# Searching crystals of space group Pm that contain germanium for a target longitudinal speed of sound

Goal: among 11 crystals of space group Pm that contain germanium, one with a longitudinal speed of sound of 6.3 km/s, within 0.1 km/s. Candidates run one by one with MACE-MPA-0 in MACE. From earlier calculations, the candidates have the following mean nearest-neighbour distances.

| candidate | mean nearest-neighbour distance (Å) |
|---|---|
| CoNi3Si3Ge | 2.29 |
| NiPd3Pt2Ge3 | 2.46 |
| Zr2Ni2SiGe3 | 2.48 |
| Ni2Pd4Ge2Sn | 2.49 |
| HfTa3Si3Ge | 2.54 |
| Ni2PtRuSi2Ge2 | 2.40 |
| ZrNi3Si3Ge | 2.36 |
| Ni5PtSi4Ge2 | 2.37 |
| Ni2Ru2Si3Ge | 2.39 |
| NiPd3Si2Ge2 | 2.42 |
| PdPt3SiGe3 | 2.49 |

The choice is guided by earlier results for crystals of space group Pm that contain germanium: where the mean nearest-neighbour distance is larger, the longitudinal speed of sound is mostly lower.

The first candidate, HfTa3Si3Ge, gives 5.1 km/s. The value lies below the target, and a candidate with a smaller mean nearest-neighbour distance is taken: NiPd3Si2Ge2 (2.42 Å), which gives 5.0 km/s. Contrary to the guide, NiPd3Si2Ge2 is further off. Mean nearest-neighbour distance alone does not set the result. Continuing. The next candidate, ZrNi3Si3Ge, has a smaller mean nearest-neighbour distance of 2.36 Å, since the last result was too low. It gives 5.7 km/s. The last two results, joined by a straight line, reach the target at a mean nearest-neighbour distance of approximately 2.31 Å. The next candidate is therefore CoNi3Si3Ge (2.29 Å), giving 6.3 km/s. It is within tolerance, so this is the crystal sought.